Which crystal, of 10 crystals that contain indium, reaches a maximum zone-centre phonon frequency without LO shift of 287.7 cm⁻¹, within 10.0 cm⁻¹? Candidates are calculated singly with MACE-MPA-0 in MACE.

The table lists the bulk modulus of each candidate, taken from earlier calculations.

```
candidate            bulk modulus (GPa)
InAlSb2 (R3m)                      44.5
In6As5N (P3m1)                     58.0
Al2GaIn2As5 (Cm)                   63.0
Al6GaInN8 (C2/m)                  240.4
Mg2In2O5 (P6_3/mmc)               122.4
InAgGe2O6 (R-3)                    74.7
In2AsP (I-42d)                     61.9
In5As4N (R3m)                      59.2
AlGaInSb3 (P3m1)                   46.1
In2SbP (P-4m2)                     49.2
```

The choice is guided by earlier results for crystals that contain indium: where the bulk modulus is higher, the maximum zone-centre phonon frequency without LO shift is mostly higher as well.

First: In2AsP. Result: 308.0 cm⁻¹.

The last result is too high. A lower bulk modulus points to In6As5N (58.0 GPa), which gives 508.5 cm⁻¹.

Contrary to the guide, In6As5N moves the result away from the target. Other factors besides the bulk modulus matter here. The search continues. Since the value is too high, InAlSb2 is tried next for its lower bulk modulus of 44.5 GPa. It gives 289.4 cm⁻¹.

This is the crystal that was looked for, so the search ends.